The biaxial strain in the (0001) plane is adjusted until the density of Zr2Hf2Se5S3 (P3m1) lies within 0.010 g/cm³ of 5.933 g/cm³. Each run uses PBE+D3(BJ) as implemented in GPAW. The search is restricted to 0, +1, +2 and +3 %, since runs are possible at these settings alone.

The initial setting is 0 %. It gives 6.126 g/cm³. The last result was too high. The correction follows from the fact that stretching a crystal usually lowers its density. The next run was made at +1 %. This gave 6.031 g/cm³.

Following a straight line through the two latest results, the target should lie near +2.0 %. The run is made at +2 % and yields 5.939 g/cm³. This value is within the tolerance. The search ends after three runs.